Which pressure gives CdS (wurtzite) a mean nearest-neighbour distance of 2.4891 Å, within 0.0020 Å? This is determined with PBE+D4 in VASP. The settings open to calculation are 0, 1, 2 and 4 GPa, and no others.

Starting at 0 GPa gives 2.5366 Å. So far the result is too high, and because pressure usually brings the atoms closer together, the search moves to 1 GPa: 2.5231 Å. Taking the last two runs as a straight line, the target falls at about 3.5 GPa. The closest setting available, 4 GPa, yields 2.4878 Å. That is close enough to the target, so the search stops here.